The target was a lattice parameter a of 3.0819 Å for TiIr (CsCl type), with a tolerance of 0.0020 Å, and the setting to find was the pressure. All runs used r2SCAN+rVV10 in VASP 6.6.1. Only the settings 0, 4, 8 and 12 GPa were available for runs, so I could not check anything in between.

I started at 0 GPa, which gave 3.0994 Å. The result so far was too high, and pressure usually shortens the lattice parameters. That pointed to 8 GPa as the next setting, which gave 3.0677 Å.

The last two runs, joined by a straight line, pointed to about 4.4 GPa. The closest setting I could use was 4 GPa, and it gave 3.0830 Å. With that run inside the tolerance, the search was complete after three runs.